At which biaxial strain in the (010) plane does the minimum optical phonon frequency of AlCu (Pmmn) come to 124.5 cm⁻¹, to within 0.9 cm⁻¹? Calculations with PET-MAD-S 1.6 in UPET are used to find out. Runs are limited to 0, +1.2, +2.4 and +3.6 %.

Run 1 at 0 % gives 116.7 cm⁻¹. The first run used a setting at one end of the range, and its result was too low. Only settings on one side of it remain, so +2.4 % is run next. It gives 129.8 cm⁻¹. The linear estimate is +1.4 %. The next run is therefore at +1.2 %, and it gives 124.1 cm⁻¹. The result is within the tolerance, so no further runs are needed. Total: three runs.